Search over shear strain between [010] and [001] for a target mean nearest-neighbour distance of TiGe2 (Fddd)

The question addressed was at what shear strain between [010] and [001] the mean nearest-neighbour distance of TiGe2 (Fddd) would be 2.606 Å, with a tolerance of 0.001 Å. It was answered by a series of PBEsol calculations in VASP. The calculations were restricted to 0, +1.8, +3.6 and +5.4 %, and no other settings were available.

Starting at 0 %, the calculation gave a value of 2.610 Å. Because the opening run sat at an extreme of the range and its result exceeded the target, the search continued from the one side left open. Setting +3.6 % was tried next and yielded 2.603 Å. Drawing a straight line through the two most recent results gave an estimate of about +2.1 %. At +1.8 %, the nearest setting available, the value was 2.606 Å. As this was within the tolerance, the search stopped at that point.

The runs described above are listed below in the order in which they were made.

```
strain (%)  mean nearest-neighbour distance (Å)
0                                         2.610
3.6                                       2.603
1.8                                       2.606
```